Searching crystals that contain strontium for a chosen degree of spin polarisation near the Fermi level

The task is to find, among 13 crystals that contain strontium, one with a degree of spin polarisation near the Fermi level of 91.0 %, give or take 3.0 %. Each candidate is calculated in turn with PBE in SIESTA 5.4.2.

Earlier calculations already give the mean nearest-neighbour distance of each candidate. The table below lists them.

```
candidate         structure  mean nearest-neighbour distance (Å)
Sr2Ni2O5             P4/mmm                               2.0321
SrCoO3     cubic perovskite                               2.0800
Sr2IrSnO6            P4/mmm                               2.1850
Sr2RuS2O2            I4/mmm                               2.3731
Sr2HfRuO6            P4/mmm                               2.1730
SrRu2PbO6             I-42m                               2.1260
Sr2TiRuO6              I4/m                               2.1095
BaSrRu2O6             Fm-3m                               2.1721
Sr2Fe2O5             P4/mmm                               2.0479
BaSrRuO4               I4mm                               2.1884
Sr2RuSnO6              I4/m                               2.1328
SrTi2Si2              P-3m1                               2.7233
Sr2RuO4              I4/mmm                               2.1354
```

Among crystals that contain strontium, a larger mean nearest-neighbour distance usually goes with a lower degree of spin polarisation near the Fermi level. The search uses this as a guide.

First up is BaSrRuO4, with a result of 13.3 %.

The result falls short. We turn to a crystal with a smaller mean nearest-neighbour distance: Sr2Ni2O5, at 2.0321 Å. Its result is 89.1 %.

The result falls within the tolerance. This is the crystal the search set out to find.